Among 10 crystals of space group P4/mmm, one with an elastic constant C13 of 115 GPa (tolerance 4 GPa) is sought. Each candidate is calculated in turn with r2SCAN in the unnamed plane-wave code. Formation energy for each candidate, from earlier calculations:

| candidate | formation energy (eV/atom) |
|---|---|
| AlCo2Mo | -0.1949 |
| Al4Ni3Ru | -0.7194 |
| Hf2TaNbC4 | -0.9409 |
| ZnCdSn2O4 | -0.9036 |
| Ca2ZrTiO6 | -3.3700 |
| Sr2GaSbO6 | -2.4290 |
| Ta3Al5 | -0.2777 |
| NbIrRu2 | -0.3665 |
| HfTiCO | -1.8094 |
| NbW3 | -0.0557 |

Guide: for crystals of space group P4/mmm, earlier results show a higher elastic constant C13 mostly where the formation energy is higher.

First: NbW3, giving 178 GPa. To come down, the search turns to a lower formation energy: HfTiCO (formation energy -1.8094 eV/atom) yields 87 GPa. The last two results, joined by a straight line, point to a formation energy near -1.2698 eV/atom. Hf2TaNbC4, at -0.9409 eV/atom, comes nearest and gives 117 GPa. So this crystal is the one sought.